Aim: find the strain along [100] under uniaxial stress at which the isotopically pure lattice thermal conductivity at 300 K of Be2SeS (I-42d) reaches 71.53 W/(m K), within 0.30 W/(m K). Calculations with PBEsol in VASP 6.6.1 answer this. Calculations can be done at -0.8, 0, +0.8 and +1.6 % and at no other setting.

The search starts at 0 %. The result is 74.77 W/(m K). The value so far is too high. A second run follows at −0.8 %, to see which way to go. Result: 75.52 W/(m K).

The value moved away from the target. So the next run goes the other way, to +0.8 %. It gives 71.42 W/(m K). This matches 71.53 W/(m K) within the tolerance. The search stops after three runs. Exactly 71.53 W/(m K) lies at about +0.774 %, interpolated between the runs.